# Dependence of the minimum direct gap of Sc4N3F3 (C2) on strain along [100] under uniaxial stress

The strain along [100] under uniaxial stress at which Sc4N3F3 (C2) attains a minimum direct gap of 2.177 eV, within 0.010 eV, is sought through calculations with PBEsol in Quantum ESPRESSO. Values exist only at -2, -1, 0, +1 and +2 %, with no intermediate settings.

Run one, at 0 %, gives 2.130 eV. As the value is too low and the trend unknown, a second run at -2 % yields 2.285 eV. By a straight line through the two latest runs, the target lies at about -0.6 %, so -1 % is next, giving 2.204 eV. No available setting reaches the target of 2.177 eV. The neighbouring settings -1 % and 0 % give results on either side of it, but neither lies within the tolerance. The closest is -1 %, with 2.204 eV, and a straight line between the two results reaches the target at about -0.6 %.